The task was to find the strain along [110] under uniaxial stress that brought the volume per atom of TiNbAlO6 (P4_2nm) to 10.786 Å³, within 0.020 Å³. Calculations were done with MACE-MPA-0 in MACE 0.3.16. Runs were possible only at 0, +1, +2 and +3 %.

The search began at 0 %, with a result of 10.659 Å³. The value was too low. Since stretching a crystal usually gives it more volume, the next run used +1 %, which gave 10.736 Å³.

A straight line through the last two runs reached the target at about +1.6 %. The nearest available setting was +2 %, which gave 10.816 Å³. The search ended without a match. +1 % and +2 % were adjacent settings whose results bracketed 10.786 Å³, yet both fell outside the tolerance. +2 % came closest with 10.816 Å³. Linear interpolation put the target at roughly +1.6 %.

The runs are listed below in the order in which they were done.

```
strain (%)  volume per atom (Å³)
0                         10.659
1                         10.736
2                         10.816
```